To find the biaxial strain in the (001) plane at which ScAlCu2O4 (C2/m) has a minimum direct gap of 2.027 eV within 0.005 eV, runs at several settings are calculated with PBE in GPAW 26.7.0. The geometries come from an earlier relaxation with PBEsol. Calculations are available only at 0, +0.5, +1 and +1.5 %.

Starting at +1.5 %, the result is 1.986 eV. The search began at the end of the range of settings, where the result came out too low. This leaves settings on one side only. With +1 % the calculation gives 2.025 eV. That is close enough to the target of 2.027 eV, and the search stops here.